# Target density for NbVP2 (Imm2): a scan over biaxial strain in the (001) plane

This search looks for the biaxial strain in the (001) plane that brings the density of NbVP2 (Imm2) to 6.05 g/cm³. A deviation of up to 0.01 g/cm³ is accepted. All runs use PBE in ABINIT 10.8.3. Runs were possible only at the settings -4.5, -3, -1.5 and 0 %.

At 0 %, the calculation yields 5.80 g/cm³.
The result so far is too low. It is known that stretching a crystal usually lowers its density. The next run therefore uses −1.5 %. It gives 5.89 g/cm³.
By a linear estimate, the target lies at roughly −4.2 %. The run is made at −4.5 %, the nearest available setting. It returns 6.05 g/cm³.
The result is within the tolerance. No further runs are needed.

Each run mentioned so far appears in the table below. Rows follow the order in which the runs were made.

| strain (%) | density (g/cm³) |
|---|---|
| 0 | 5.80 |
| −1.5 | 5.89 |
| −4.5 | 6.05 |